The aim here is to find the share of Al replaced by Zn at which the formation energy of Mg5Al3 (Amm2) reaches -0.0311 eV/atom, within 0.0030 eV/atom. The calculations use r2SCAN in the unnamed code. The settings available for the runs were 0, 33.3, 66.7 and 100 %, and no others.

At 0 %, the first calculation gives 0.0229 eV/atom. With the first run at an extreme setting and its value too high, every remaining setting lies on one side of it. Of these, we take 33.3 % next, and it gives 0.0168 eV/atom. We are closer, but not there yet, so we continue in the same direction to 100 %, which gives -0.0312 eV/atom. That is close enough to the target of -0.0311 eV/atom, and the search stops after three runs. Interpolation between the runs puts the point of exactly -0.0311 eV/atom at about 99.9 %.